Our aim is to find the pressure at which Ti2SnPbO6 (P4/mmm) has a lattice parameter c of 7.782 Å, within 0.004 Å. To this end we carry out a series of r2SCAN calculations in VASP. Here the choice is limited: a run can be performed at 0, 1.5, 3, 4.5 and 6 GPa, and at no other setting.

We begin at 4.5 GPa, where the calculation yields 7.801 Å.

We know that pressure usually shortens the lattice parameters. With the current value too high, this points us toward 6 GPa, and the run there gives 7.783 Å.

Since this is within the tolerance of the target, the search ends at this point.